Search for a given mean nearest-neighbour distance among crystals that contain vanadium

The target is a mean nearest-neighbour distance of 1.9135 Å, within 0.0300 Å, among 12 crystals that contain vanadium. Each candidate is calculated in turn with CHGNet 0.3.0, using the chgnet package.

Below, the candidates appear with their mean atomic mass, which is known in advance.

| candidate | mean atomic mass (u) |
|---|---|
| VPt3 (I4/mmm) | 159.0 |
| V2CuO6 (C2/m) | 29.0 |
| V2ZnAl (P4/mmm) | 48.6 |
| NaVMnF6 (P4_2nm) | 27.0 |
| V2CdO6 (C2/m) | 34.5 |
| VN (NiAs type) | 32.5 |
| Ti11VO24 (Pmm2) | 26.7 |
| V2CoRuSi2 (Pmn2_1) | 53.0 |
| HfV3O8 (P2/m) | 38.3 |
| SrCaZrVO6 (Pmmm) | 36.6 |
| VMn2Si (Heusler) | 47.2 |
| NbVSe4 (Cmmm) | 76.6 |

In earlier results for crystals that contain vanadium, crystals whose mean atomic mass is higher mostly had a larger mean nearest-neighbour distance. The search follows this rule within the family.

VMn2Si comes first. Its mean nearest-neighbour distance is 2.4537 Å. Since the result exceeds the target, Ti11VO24 follows, its mean atomic mass being lower at 26.7 u. The result is 1.8739 Å. The last two points, taken on a straight line, suggest a mean atomic mass of about 28.1 u. The best remaining match is V2CuO6, with 29.0 u, and its result is 1.7612 Å. The result for V2CuO6 moved away from the target, against the rule of thumb, so the mean atomic mass is not all that counts. Since the result falls short of the target, HfV3O8 follows, its mean atomic mass being higher at 38.3 u. The result is 1.9160 Å. Here the crystal that was looked for is found, and no further candidates are needed.